Which of 8 crystals that contain chlorine has a Fermi velocity of 1.653 ×10⁵ m/s, within a tolerance of 0.100 ×10⁵ m/s? To answer this, the Fermi velocity is computed for each candidate in turn with PBE+D3(BJ) in Quantum ESPRESSO. The candidates and their known values of the mean atomic mass are presented in the following table.

```
candidate  structure  mean atomic mass (u)
Cd2BiCl          R3m                 117.3
CuBrCl            Cm                  59.6
CuCl2           C2/m                  44.8
CuCl2       fluorite                  44.8
CuCl2         P4/mmm                  44.8
InAuAsCl        P3m1                 105.5
SnSbCl          P3m1                  92.0
CuCl2           R-3m                  44.8
```

Prior results for crystals that contain chlorine suggest that the Fermi velocity is mostly higher where the mean atomic mass is higher, and the search makes use of this relation.

The search begins with SnSbCl, for which the calculation gives 3.197 ×10⁵ m/s. Since the value exceeds the target, the search turns to a crystal with a lower mean atomic mass, namely CuCl2 (C2/m) (44.8 u). The result is 1.607 ×10⁵ m/s. This crystal is therefore the one sought, and the search concludes.